## Target density of LiNbS3 (R3c): scan over biaxial strain in the (0001) plane

At which biaxial strain in the (0001) plane does the density of LiNbS3 (R3c) come to 3.41 g/cm³, within 0.01 g/cm³? Runs with r2SCAN in VASP 6.6.1 were made to find out. Runs were possible only at the following settings: -4.5, -3, -1.5 and 0 %.

The run at 0 % came first and gave 3.35 g/cm³. Because stretching a crystal usually lowers its density and the value so far was too low, the setting -3 % was tried next. It gave 3.48 g/cm³. A straight line through the last two runs reached the target at about -1.4 %. The nearest setting available, -1.5 %, gave 3.41 g/cm³. With this the target was reached within the tolerance. The search took three runs in total.